Using PBEsol in CP2K 2026.2, we calculate the ionisation energy of 9 films with (010) faces one at a time until one reaches 4.780 eV, within 0.100 eV.

As a starting point, the following table gives the mean nearest-neighbour distance of each candidate, taken from earlier calculations.

```
candidate       crystal structure                     film  mean nearest-neighbour distance (Å)
V2CdO6(010)                  C2/m                    5.4 Å                               1.7469
ZnCdO2(010)                Pmc2_1                   12.0 Å                               2.0053
In3Sb2P(010)                 Imm2                    6.7 Å                               2.6812
BaCaSn2S4(010)                  –  12 Å, Ca at the surface                               2.6907
AlIn2As2P(010)               Imm2                   12.5 Å                               2.5014
NbGaO4(010)                  P2/c                   16.7 Å                               1.9096
GeSnN2(010)                  Ima2                    7.7 Å                               1.9383
HfSiO4(010)                  Cmmm                   13.0 Å                               1.8476
BaSnS2(010)                     –  12 Å, Ba at the surface                               2.7270
```

Within films with (010) faces, earlier results link a larger mean nearest-neighbour distance to a lower ionisation energy in most cases, which offers a guide for the search.

We begin with NbGaO4(010), for which the calculation gives 7.567 eV. Being above the target, this result leads us to In3Sb2P(010), which has a larger mean nearest-neighbour distance of 2.6812 Å. The calculation returns 4.729 eV. Since this result falls within the tolerance, this is the crystal that was sought, found after two runs.